Finding a crystal with a chosen band gap among crystals that contain lutetium

Which of 8 crystals that contain lutetium has a band gap of 4.18 eV, within 0.30 eV? The band gap is calculated with AM05 in Elk, one candidate at a time. Before these calculations, the structures were relaxed with a different method, PBEsol. The table below lists the candidates with their mean atomic mass, which is already known.

| candidate | mean atomic mass (u) |
|---|---|
| LuZn (CsCl type) | 120.2 |
| LuF3 (ReO3 type) | 58.0 |
| LuAu2 (I4/mmm) | 189.6 |
| LuPd3 (Cu3Au type) | 123.6 |
| LiLuF4 (P2/c) | 43.0 |
| LaLuO3 (P3m1) | 72.4 |
| LiLuF4 (I4_1/a) | 43.0 |
| LuMn4Al8 (I4/mmm) | 47.0 |

For crystals that contain lutetium, earlier results suggest that the band gap tends to be smaller when the mean atomic mass is higher. We let this guide the search.

1. We start with LuZn. The calculation gives 0.00 eV.
2. This is too low, so we turn to a crystal with a lower mean atomic mass: LuF3, with 58.0 u. It gives 6.54 eV.
3. Drawing a straight line through the last two points, we expect the target near a mean atomic mass of 80.4 u. The closest remaining candidate is LaLuO3, at 72.4 u, which yields 4.09 eV.

The result fits the target of 4.18 eV, so this is the crystal we wanted. In all, the search took three runs.